We want the strain along [110] under uniaxial stress that brings the band gap of BAs (zinc blende) to 1.016 eV, allowing 0.010 eV either way. Calculations with PBE in ABINIT 10.8.3 settle this. All calculations start from structures relaxed with PBEsol. Calculations are only available at the following settings: -2.25, -1.5, -0.75 and 0 %.

The starting point is 0 %, with a result of 1.181 eV. A first run at the outermost setting gave a value that was too high. The only way to go from there is toward the other end, so we tried -1.5 % next and got 1.014 eV. That is inside the tolerance for a target of 1.016 eV, so we stop after two runs.